### Which biaxial strain in the (10-10) plane gives Ti (hcp) the density we want?

For Ti (hcp), which biaxial strain in the (10-10) plane gives a density of 4.709 g/cm³, within 0.010 g/cm³? I find out by running r2SCAN calculations in VASP 6.6.1. You can choose among -2.4, -1.2, 0, +1.2 and +2.4 %, since these are the settings at which runs can be done.

Starting at 0 %, I obtain 4.594 g/cm³. With the value too low, I look at what we know: stretching a crystal usually lowers its density. This points me to -1.2 %, and that run gives 4.656 g/cm³. By a straight line through the two most recent points, the target lies at about -2.2 %. At -2.4 %, the closest setting I can use, I get 4.713 g/cm³. This meets the target of 4.709 g/cm³ within the tolerance, and the search stops.